Which of 10 crystals of three elements has a transverse speed of sound of 5.3 km/s, within 0.1 km/s? We calculate the transverse speed of sound for one candidate at a time, with MACE-MPA-0 in MACE 0.3.16.

The known values of the mean atomic mass are these:

```
candidate  structure  mean atomic mass (u)
In4SiO8         C2/m                 47.34
AlCuRh2         Pmm2                 74.09
MgGa2O4         Imma                 32.54
PdPtTe4       Pca2_1                135.32
PtIrSi2       Pmn2_1                110.87
Eu3CoO4        Pm-3m                 72.35
ZnNi12Ge3      Im-3m                 61.72
GaRu3Ge2      P6/mmm                 86.37
In3As2P        I-4m2                 87.55
Al6PN5            Cm                 21.91
```

We choose the next candidate with a rule from earlier results. For crystals of three elements, the transverse speed of sound is mostly lower when the mean atomic mass is higher. We start with ZnNi12Ge3. The result is 2.9 km/s. The result is too low. A crystal with a lower mean atomic mass should help. We choose Al6PN5, at 21.91 u, and get 5.3 km/s. It is within the tolerance, so the search ends with this crystal.